We want the biaxial strain in the (001) plane at which AlGa2InO6 (Cm) has a density of 5.278 g/cm³, within 0.010 g/cm³. To find it, runs are made with MACE-MPA-0 in MACE. The choice of settings is limited to -1.6, -0.8, 0, +0.8 and +1.6 %, and no further values can be calculated.

Starting at -0.8 %, we obtain 5.465 g/cm³. As things stand the result is too high. We know that stretching a crystal usually lowers its density, and this points towards 0 %. That setting gives 5.404 g/cm³. The last two points, joined by a straight line, reach the target at about +1.65 %. The closest available setting, +1.6 %, gives 5.281 g/cm³. The result falls within the tolerance, so no further runs are needed. In all, three runs were made.